The strain along [001] under uniaxial stress that brings Si2C3 (I-4m2) to the wanted uniaxial stress

For Si2C3 (I-4m2), I look for the strain along [001] under uniaxial stress at which the uniaxial stress comes to 4.9 GPa, within 1.0 GPa, using PBEsol in VASP. I can run the calculations at -2.4, -1.2, +1.2 and +2.4 % and at no other settings.

I start at +2.4 % and get 10.3 GPa. At this point the result is too high, and more stretching needs more tensile stress. That points to +1.2 %, and the run there gives 5.1 GPa. This lies within the tolerance, so I stop the search.